**Finding the share of In replaced by Pd that gives In2Au (antifluorite) a wanted density**

The aim is to find the share of In replaced by Pd at which In2Au (antifluorite) has a density of 12.138 g/cm³, to within 0.060 g/cm³. Runs are made with OFR2 in VASP. The calculations are limited to 0, 12.5, 50, 87.5 and 100 %, and no other settings are possible.

A first calculation at 0 % gives 10.140 g/cm³. Next run: 50 %, which gives 11.359 g/cm³. It was chosen because the first run used a setting at one end of the range and gave too low a value, so all remaining candidates lie on one side. The linear estimate from the last two runs is about 82 %. The nearest setting that can be used is 87.5 %. It gives 12.011 g/cm³. Drawing a straight line through the last two points puts the target near 95 %. We run at 100 %, the closest setting, and get 12.165 g/cm³. That is close enough to the target 12.138 g/cm³, and the search ends after four runs.